Which of 11 crystals of space group Cm has a mean nearest-neighbour distance of 2.6118 Å, within 0.0200 Å? We calculate the mean nearest-neighbour distance one candidate at a time with PBEsol in VASP.

We already have the mean atomic mass for all candidates, as listed below.

| candidate | mean atomic mass (u) |
|---|---|
| RbKCu6S4 | 52.8 |
| AlIn6Sb2As5 | 95.3 |
| Al6SbAs4P | 51.2 |
| Ta2Nb2SbAs4P3 | 88.5 |
| GeSnSb2Te5 | 119.2 |
| Al6PN5 | 21.9 |
| Y3Sc2BN6 | 37.6 |
| Ga3In3Sb2AsP3 | 80.4 |
| Ta3Nb2VAsP5 | 84.1 |
| MnHgSeS | 91.6 |
| Ca2Si2AsP2Br3 | 51.3 |

To pick the next candidate, it helps that in earlier results for crystals of space group Cm, those with a higher mean atomic mass mostly had a larger mean nearest-neighbour distance.

To start, we calculate Ta2Nb2SbAs4P3 and get 2.5694 Å.

Too low a value calls for a higher mean atomic mass. The candidate MnHgSeS, with 91.6 u, is calculated next and gives 2.4189 Å.

The result for MnHgSeS moved away from the target, against the rule of thumb, so the mean atomic mass is clearly not all that counts. We carry on with the search. To raise the value, a candidate with a higher mean atomic mass was selected. GeSnSb2Te5, with 119.2 u, gave 2.9168 Å.

Following a straight line through the two latest results, we aim for a mean atomic mass of about 102.3 u. That points to AlIn6Sb2As5 (95.3 u), which gives 2.6164 Å.

That fits the target of 2.6118 Å, so this crystal is the answer.